# Determination of the share of Co replaced by Ni at which Ti3Co3Si2Ge (P-6) attains a specified lattice parameter c

The share of Co replaced by Ni at which the lattice parameter c of Ti3Co3Si2Ge (P-6) reaches 3.679 Å, within 0.001 Å, is sought. It is determined by calculations with PBE in VASP 6.6.1. The available settings are restricted to 0, 33.3, 66.7 and 100 %.

The search is begun at 33.3 %, where 3.692 Å is found. The value is above the target, and the direction of change is not yet known, so 66.7 % is tried next. It gives 3.681 Å. The result moved toward the target without reaching it. Continuing to 100 % gives 3.679 Å. With this result inside the tolerance, the search is complete after three runs.